At what strain along [111] under uniaxial stress does the minimum direct gap of Si3As4 (P-43m) come to 0.716 eV, within 0.020 eV? This is answered by calculations with r2SCAN, carried out in VASP. The settings covered by the runs are -4.5, -3, -1.5 and 0 %. No other settings can be checked with this data.

The search starts at 0 %, where the result is 0.769 eV. The search started at one end of the available settings. That first value is too high, so the remaining candidates all lie on one side, and -3 % comes next. Its result is 0.531 eV. The results at -3 % and 0 % enclose the target. The run at -1.5 %, between them, gives 0.646 eV. The search stops here without a setting that fits. The neighbouring settings -1.5 % and 0 % give results on both sides of 0.716 eV, but both are outside the tolerance. The closer of the two is 0 %, with 0.769 eV. A straight line between them suggests about -0.6 % as the point where the target would be met.